Finding the biaxial strain in the (0001) plane at which Co3Cu2 (P3m1) reaches a chosen in-plane stress

Calculations with MEAM in LAMMPS are used to find out which biaxial strain in the (0001) plane brings the in-plane stress of Co3Cu2 (P3m1) to -7.039 GPa, to within 0.600 GPa. Calculations can only be carried out at the following settings: -2, -1, +1 and +2 %.

Starting at +1 %, the calculated value is 2.981 GPa. At this stage the value is too high. Since more stretching needs more tensile stress, the search moved to -1 %, and the calculation there gave -3.408 GPa. A linear estimate from the last two runs gives about -2.1 %. The next run is therefore made at -2 %, the nearest available setting, and gives -7.282 GPa. This is within the tolerance of the target, so the search ends here.